Determination of the biaxial strain in the (100) plane at which Si4Ge (Cm) reaches a specified strain normal to the plane

The following runs, performed with PET-OMat-S in UPET, seek the biaxial strain in the (100) plane that brings the strain normal to the plane of Si4Ge (Cm) to 0.257 %, with a tolerance of 0.050 %. Calculations are available only at the following settings: -1, -0.5, +0.5 and +1 %.

Starting at +0.5 %, the value obtained is -0.237 %. So far the result is too low. It is known that a crystal that is stretched in a plane usually gets thinner across it. The search therefore moves to -0.5 %, which yields 0.265 %. This is close enough to the target of 0.257 % to satisfy the tolerance. The search therefore ends, having required two runs.